Candidates: 9 crystals with the half-Heusler structure that contain tin. Wanted: a lattice parameter a of 6.6041 Å, tolerance 0.0300 Å. The lattice parameter a is computed candidate by candidate with PBEsol in VASP. Each candidate's mean atomic mass is known in advance:

```
candidate,mean atomic mass (u)
HfAgSn,135
SnNF,51
HgPtSn,171
MgCuSn,69
InAuSn,144
YPdSn,105
TiPtSn,121
ErHgSn,162
TaCoSn,120
```

Known trend for crystals with the half-Heusler structure that contain tin: mean atomic mass and lattice parameter a mostly rise together. The choice of candidates follows this.

Candidate 1 is TiPtSn. The calculated lattice parameter a is 6.1543 Å. That is too low. Next comes a crystal with a higher mean atomic mass: ErHgSn, at 162 u. It gives 6.8458 Å. Linear estimate from the last two results: mean atomic mass of about 148 u. Nearest remaining candidate: InAuSn, 144 u. Result: 6.6006 Å. This is the crystal the search was for. The search ends.